We look for the biaxial strain in the (0001) plane that gives NiPtF6 (R-3) a volume per atom of 11.215 Å³, within 0.020 Å³. Each run is an LDA calculation in Quantum ESPRESSO. Runs were possible at a fixed set of settings only. These were -1.5, -0.75, 0, +0.75 and +1.5 %.

At 0 %, the calculation gives 11.030 Å³.

The current value is too low. Here the physics helps, since stretching a crystal usually gives it more volume. The next setting is therefore +1.5 %. It gives 11.204 Å³.

The value is within the tolerance. No further runs are needed.